Which of 9 crystals of space group Pc has a band gap of 1.285 eV, within 0.090 eV? The band gap is calculated one candidate at a time with r2SCAN in GPAW. All structures had first been relaxed using PBEsol.

For each candidate, the mean atomic mass is known in advance. The values are:

| candidate | mean atomic mass (u) |
|---|---|
| Li2GeSnN2O2 | 33 |
| Li2Ga2SO3 | 29 |
| Li2Ga2S3O | 33 |
| Ga4As3P | 67 |
| TaNbP2 | 84 |
| Nb2AsPO8 | 35 |
| ScTaO4 | 48 |
| NaLiI2O6 | 38 |
| ScNbO4 | 34 |

Among crystals of space group Pc, earlier results link a higher mean atomic mass to a smaller band gap in most cases. We use this to choose.

We start with ScTaO4, which gives 3.481 eV.

This is too high. A crystal with a higher mean atomic mass is next: TaNbP2, with 84 u. It gives 0.000 eV.

From a straight line through the last two points, the target lies near a mean atomic mass of 71 u. We take Ga4As3P, at 67 u, and get 1.342 eV.

This is the crystal sought. The search ends after three runs.